Tuning the median optical transition energy of ZnSnP2 (I-42d) by biaxial strain in the (001) plane

The aim here is to find the biaxial strain in the (001) plane at which the median optical transition energy of ZnSnP2 (I-42d) reaches 5.11 eV, within 0.01 eV. The calculations use HSE06 in VASP 6.6.1. Only the settings -2, -1, 0, +1 and +2 % were available for the calculations.

Starting with 0 %, we get 5.04 eV. That is too low, and one run does not tell us which way to go, so a second run follows at +1 %. It gives 4.99 eV.

From the last two runs, a linear estimate gives about -1.4 %. We take the nearest available setting, -1 %, and obtain 5.08 eV. Going by a straight line through the last two runs, the target lies at about -1.7 %. So the next run is at -2 %, the nearest possible setting, which gives 5.11 eV. With this result inside the tolerance, we can stop the search.